Target: a volume per atom of 23.5 Å³, within 0.7 Å³, among 10 crystals that contain zinc. Each candidate is calculated with PW91+U in VASP, one after the other.

Already known for every candidate is the mean atomic mass, listed here:

| candidate | structure | mean atomic mass (u) |
|---|---|---|
| ZnCdSn2O6 | R3 | 51.12 |
| MgZnSeS | Pmm2 | 50.18 |
| CaZnPI | R3m | 65.83 |
| Cu2ZnSnSe4 | I-4 | 78.38 |
| Zn3NCl3 | Pm-3m | 45.21 |
| CaZnAsI | R3m | 76.82 |
| CaZnIN | R3m | 61.59 |
| SrZnSn2O6 | R3 | 48.64 |
| MgZnSn2O6 | R3 | 42.31 |
| ZnHgTeSe | P3m1 | 118.14 |

Among crystals that contain zinc, a higher mean atomic mass mostly goes with a larger volume per atom, according to earlier results. This guides the choice of candidates. For ZnHgTeSe, the first candidate, the result is 29.8 Å³. The result is too high, so the next candidate has a lower mean atomic mass: Cu2ZnSnSe4, with 78.38 u. It gives 23.9 Å³. The result is close enough to the target, and the search stops at this crystal.